We want to find the share of Al replaced by Ga that brings the density of LaAlO3 (cubic perovskite) to 7.076 g/cm³, within 0.030 g/cm³. The density is calculated with PBE, using VASP 6.6.1. The available settings are limited to 0, 33.3, 66.7 and 100 %, and no runs are possible between or beyond them.

A first run at 0 % gives 6.418 g/cm³.

The starting setting sat at the edge of what is available, and the value it produced is too low. That leaves only settings on one side. Running 66.7 % next gives 6.891 g/cm³.

A straight line through the last two runs reaches the target at about 93 %. The nearest available setting is 100 %, which gives 7.095 g/cm³.

That result is close enough to 7.076 g/cm³, and the search stops.